The density of MnCoNi6 (Pmm2) depends on the strain along [001] under uniaxial stress, and the task is to find the setting at which it equals 8.84 g/cm³ within 0.01 g/cm³. All calculations use SevenNet-l3i5 in SevenNet 0.13.0. Only the settings -0.75, 0, +0.75 and +1.5 % are available for the runs.

The initial run is made at +0.75 % and gives 8.80 g/cm³. So far the value is too low. Since stretching a crystal usually lowers its density, the next setting should lie on the side that corrects this, and 0 % was chosen. It gave 8.83 g/cm³. With 8.83 g/cm³ at 0 %, the target of 8.84 g/cm³ is met, after two runs in total.